The goal is a volume per atom of 13.57 Å³ for AlRu (CsCl type), within 0.01 Å³. We look for the strain along [001] under uniaxial stress that gives it. The runs use SevenNet-l3i5 in SevenNet. The catch is that runs exist for -2.4, -1.2, 0, +1.2 and +2.4 % and for nothing in between.

At +1.2 %, the first run gives 13.63 Å³.

Right now we are too high. From physics, stretching a crystal usually gives it more volume. So the next run should use -1.2 %. That run gives 13.51 Å³.

Draw a straight line through the last two runs. It hits the target at about 0.0 %. The nearest setting we can use is 0 %, and it gives 13.57 Å³.

So 0 % is our answer. Its value of 13.57 Å³ lies within the tolerance. That took three runs.

Every run described above is in the next table. The rows follow the order of the runs.

```
strain (%)  volume per atom (Å³)
1.2                        13.63
-1.2                       13.51
0                          13.57
```